**Finding the strain along [001] under uniaxial stress that gives Ir5Ru (C2/m) a set density**

The strain along [001] under uniaxial stress is sought at which the density of Ir5Ru (C2/m) comes to 20.663 g/cm³ (tolerance 0.020 g/cm³). Method: MACE-MPA-0 in MACE 0.3.16. The available settings are -3.6, -2.4, -1.2 and 0 %, and no others.

Start at 0 %, which gives 20.548 g/cm³.

Stretching a crystal usually lowers its density. With the value too low, the search moves to -2.4 %, which gives 20.776 g/cm³.

Drawing a straight line through the last two results gives roughly -1.2 %. The closest setting, -1.2 %, yields 20.666 g/cm³.

This is within the tolerance of the target, so the search ends.